Which of 12 films that contain zinc has an electron affinity of 3.55 eV, within 0.06 eV? The electron affinity is calculated with PBE0@PBE in GPAW, one candidate at a time. All calculations use structures relaxed earlier with PBEsol. The table lists the band gap of each candidate, as obtained in earlier calculations.

| candidate | crystal structure | film | band gap (eV) |
|---|---|---|---|
| Zn2Cd2TeSe3(010) | Cm | 6.3 Å | 3.35 |
| MgZnO2(11-20) | R-3m | 4.5 Å | 2.66 |
| MgZn2SeS2(11-20) | P3m1 | 3.9 Å | 4.62 |
| CaZnF4(010) | Cmmm | 14.1 Å | 7.68 |
| Mg2ZnCdO4(110) | P4mm | 11.0 Å | 3.22 |
| ZnCdSe2(010) | Cm | 4.1 Å | 4.02 |
| Zn3SeS2(100) | Imm2 | 5.8 Å | 4.07 |
| ZnCd2SeS2(100) | I-4m2 | 8.1 Å | 3.19 |
| ZnGeP2(110) | I-42d | 7.7 Å | 1.98 |
| ZnCl2(100) | Pna2_1 | 6.4 Å | 6.70 |
| CdZnS2(11-20) | P3m1 | 5.9 Å | 4.08 |
| Zn3CdO4(010) | Cm | 5.0 Å | 3.63 |

Earlier results for films that contain zinc show that a larger band gap mostly goes with a smaller electron affinity. This guides the choice among the candidates. Starting with CdZnS2(11-20) gives 3.14 eV. To bring the value up, ZnCd2SeS2(100) with a smaller band gap (3.19 eV) is calculated next: 3.54 eV. The value falls inside the tolerance, so the search stops with this crystal.